The question here is at which pressure the band gap of AlPO4 (P3_121) reaches 6.78 eV, within 0.04 eV, and we answer it with r2SCAN calculations in VASP. Before any of this, the structures had been relaxed with a different method, PBEsol. We're limited here, because the only settings available for a run are 0, 5, 10 and 15 GPa.

First we try 0 GPa. That gives 6.34 eV. An extreme setting was tried first, and its value is too low. The search therefore moves to the remaining side, starting with 5 GPa, which yields 6.71 eV. Since the last step went the right way without reaching the target, 15 GPa is next, and it gives 7.01 eV. So the target lies between the results at 5 GPa and 15 GPa, and the next run goes at 10 GPa, in between. It gives 6.90 eV. The target of 6.78 eV lies between the results for the neighbouring settings 5 GPa and 10 GPa, and since there is nothing available between them and neither result is within the tolerance, no setting meets the target. The closest is 5 GPa, with 6.71 eV. A straight line between the two would hit the target at about 6.8 GPa.